The task is to find, among 8 crystals of space group P3m1 that contain sulfur, a crystal whose density of states near the Fermi level is 0.48 states/eV per atom, allowing a deviation of 0.01 states/eV per atom. We calculate the candidates one after another with rVV10 in VASP.

The following table gives the volume per atom for every candidate. These values were obtained in earlier calculations.

| candidate | volume per atom (Å³) |
|---|---|
| NbMoSe3S | 21.44 |
| Ti2CrSe2S4 | 19.91 |
| AlBCS | 12.25 |
| WSnS4 | 21.25 |
| PtMoTe2S2 | 22.58 |
| TaMoTe3S | 25.26 |
| WSnSe2S2 | 22.71 |
| TaMoTe2S2 | 23.11 |

Among crystals of space group P3m1 that contain sulfur, a larger volume per atom has mostly gone together with a higher density of states near the Fermi level in earlier results. This helps us decide which candidate to try next.

1. To begin with, we calculate Ti2CrSe2S4 and find a density of states near the Fermi level of 0.42 states/eV per atom.
2. Since the value is too low, the next candidate should have a larger volume per atom. We take NbMoSe3S (21.44 Å³) and find 0.48 states/eV per atom.

This crystal therefore meets the target of 0.48 states/eV per atom, and the search is complete. It took two runs.